Task: among 10 crystals of space group P4/mmm, find one with a Debye temperature of 313.9 K ± 20.0 K. Each candidate is calculated separately with PBEsol in the unnamed code.

The volume per atom of each candidate is known from earlier calculations:

| candidate | volume per atom (Å³) |
|---|---|
| Y2Sc5GaN8 | 11.84 |
| Ti3Al2W | 15.80 |
| Ni5SiAs | 11.48 |
| TaRu | 15.50 |
| ZrHfSiC | 15.65 |
| ZrVC2 | 10.82 |
| Sn3PbSe2S2 | 25.53 |
| TiNb2Mo3 | 15.97 |
| NaLaZr2O6 | 13.73 |
| Ge2SnPbSe4 | 24.74 |

The volume per atom serves as a guide here, since earlier results for crystals of space group P4/mmm show that a larger volume per atom mostly comes with a lower Debye temperature.

1. We start with NaLaZr2O6 and obtain 529.4 K.
2. Since that is too high, TiNb2Mo3, with a larger volume per atom of 15.97 Å³, is next. Result: 319.6 K.

This crystal matches the target value 313.9 K, so the search stops after two runs.